# WC (P-6m2): finding the uniaxial strain along x that gives a chosen shortest interatomic distance

Which uniaxial strain along x brings the shortest interatomic distance of WC (P-6m2) to 2.179 Å, within 0.001 Å? Calculations with r2SCAN, carried out in the unnamed plane-wave code, settle this. Only the settings -2.5, -1.5, -0.5 and 0 % can be computed.

Starting at 0 %, we obtain 2.199 Å. The value so far is too high. It is known that stretching a crystal usually moves its atoms apart. The next setting is therefore -0.5 %, on the side this points to. It gives 2.195 Å. The last two runs define a straight line. It meets the target at roughly -2.50 %, so the next run is at -2.5 %. The value is 2.179 Å. The tolerance is satisfied. The search therefore ends.